## Selecting one of the point defects in crystals that contain arsenic by its change in volume per atom

Which of the 12 point defects in crystals that contain arsenic has a change in volume per atom within 0.1 % of -0.4 %? I calculated the candidates in turn with PBEsol, using GPAW. Listed here is the distance to the site's neighbours of each candidate, as obtained in earlier calculations.

| candidate | crystal structure | defect | mean distance to neighbours (Å) |
|---|---|---|---|
| Ga4B2Sb3As3 | P3m1 | 8.33% Sn | 2.69 |
| AlIn3As2P2 | Cmm2 | S-doped, cell of 32 atoms | 2.58 |
| GaAs | zinc blende | 6.25% Ge | 2.50 |
| Al2InAsP2 | P3m1 | Pb-doped, cell of 24 atoms | 2.66 |
| AlInSbAs | P3m1 | Cd-doped, cell of 36 atoms | 2.64 |
| K2GeAs2 | Ibam | 12.5% Se | 2.65 |
| Al4AsP3 | Pm | 6.25% Zn | 2.38 |
| Ga4In2SbAs5 | P3m1 | 6.67% Si | 2.42 |
| Ga3SbAs2 | Imm2 | 6.67% Fe | 2.42 |
| Al5Ga2As7 | C2 | Si-doped, cell of 28 atoms | 2.41 |
| Ga3AlAs4 | Pm | Si-doped, cell of 32 atoms | 2.40 |
| Ga5InAs6 | Pmm2 | Fe-doped, cell of 24 atoms | 2.38 |

Earlier results for point defects in crystals that contain arsenic show that those with a larger distance to the site's neighbours mostly also have a larger change in volume per atom, and this is used to guide the choice of candidates.

The first candidate is GaAs with 6.25% Ge, with a calculated change in volume per atom of 1.1 %.

The value is too high. Moving to a smaller distance to the site's neighbours, the next candidate was Al4AsP3 with 6.25% Zn, with 2.38 Å, and it gave -0.3 %.

This crystal is accordingly the one that was being looked for, and no further candidates need to be examined.